The objective was a band gap of 0.553 eV, within 0.050 eV, from one of 8 crystals that contain aluminium. Candidates were calculated one after another in VASP with PBE+SOC. The geometries used were taken from prior relaxations with PBE. The table below gives the known mean atomic mass for every candidate.

```
candidate   structure  mean atomic mass (u)
YAl3Ga2N6        P3m1                    33
Al2AsP            R3m                    40
Al8Sb3As5          Cm                    60
LuAl2GaS6          R3                    49
Al2GaInS6          R3                    43
Al5CuW2        P4/mmm                    71
Al3Ga2InN6       P3m1                    35
ScAl2GaS6          R3                    36
```

The choice was guided by earlier results for crystals that contain aluminium, among which a higher mean atomic mass mostly went with a smaller band gap.

A first calculation for ScAl2GaS6 returned 1.694 eV. The value was above the target. Al8Sb3As5 followed, with a higher mean atomic mass of 60 u, and yielded 0.529 eV. The requirement was met, and no further crystals were examined.